# Candidates among crystals of the NiAs type for a specified elastic constant C12

I search 10 crystals of the NiAs type for an elastic constant C12 of 111 GPa ± 6 GPa, calculating one candidate after another with PET-MAD-S 1.6 in UPET 0.3.1. I start from the mean nearest-neighbour distances of the candidates, which earlier calculations provide:

| candidate | mean nearest-neighbour distance (Å) |
|---|---|
| TaN | 2.21 |
| MoN | 2.17 |
| ZnCu | 2.57 |
| NbC | 2.26 |
| AlCu | 2.57 |
| AlP | 2.52 |
| AlAs | 2.63 |
| NbS | 2.53 |
| ZrN | 2.29 |
| NbAs | 2.63 |

Earlier results for crystals of the NiAs type show that those with a larger mean nearest-neighbour distance mostly have a lower elastic constant C12. I use this to guide the choice. Starting with TaN, I obtain 220 GPa. Too high. I pick NbS, with a larger mean nearest-neighbour distance of 2.53 Å, and get 116 GPa. This crystal fits the requirement. Search complete.